# Point defects in crystals that contain molybdenum: looking for a chosen maximum gap near the Fermi level

We look for a crystal with a maximum gap near the Fermi level of 0.430 eV, give or take 0.020 eV, among 15 point defects in crystals that contain molybdenum. The maximum gap near the Fermi level is computed for one candidate after another, with PBE+D3(BJ) in VASP.

Below is the change in volume per atom of each candidate, as found in earlier calculations.

| candidate | crystal structure | defect | change in volume (%) |
|---|---|---|---|
| WMo3Se2S6 | P3m1 | Br-doped, cell of 36 atoms | -0.31 |
| MoSe2 | R3m | As-doped, −0.75% biaxial strain in the (0001) plane, cell of 36 atoms | -1.88 |
| WMo2Se6 | Cm | As-doped, cell of 27 atoms | -1.25 |
| WMo2S6 | Cm | V-doped, cell of 27 atoms | -1.53 |
| Mo2Se3S | P3m1 | W-doped, cell of 24 atoms | 0.09 |
| Mo4SeS7 | Pm | 7.14% As | -0.34 |
| W2Mo2Te3Se5 | P3m1 | Nb-doped, cell of 36 atoms | 0.29 |
| WMoSe3S | P3m1 | As-doped, −2% biaxial strain in the (0001) plane, cell of 24 atoms | -1.30 |
| WMoSe4 | P-6m2 | Bi-doped, +2.4% biaxial strain in the (0001) plane, cell of 24 atoms | 0.32 |
| W3MoSe8 | Pmm2 | 6.25% Br | -0.23 |
| WMo2Se3S3 | Cm | Br-doped, cell of 27 atoms | 0.03 |
| Mo2SeS3 | Cm | 25% Ta | 1.75 |
| WMoSe2S2 | P3m1 | Cl-doped, +1.5% biaxial strain in the (0001) plane, cell of 24 atoms | -0.13 |
| Mo4Se3S5 | P3m1 | Ta-doped, cell of 36 atoms | 0.19 |
| W3MoSe2S6 | Pm | Br-doped, cell of 24 atoms | 1.43 |

Among point defects in crystals that contain molybdenum, a larger change in volume per atom has mostly gone with a smaller maximum gap near the Fermi level in earlier results. We use that to guide the choice.

Our first calculation is for As-doped MoSe2 and gives 0.611 eV. Being too high, this points towards a larger change in volume per atom. The candidate Mo4SeS7 with 7.14% As, with a change in volume per atom of -0.34 %, gives 0.412 eV. That matches the target of 0.430 eV, and the search ends after two runs.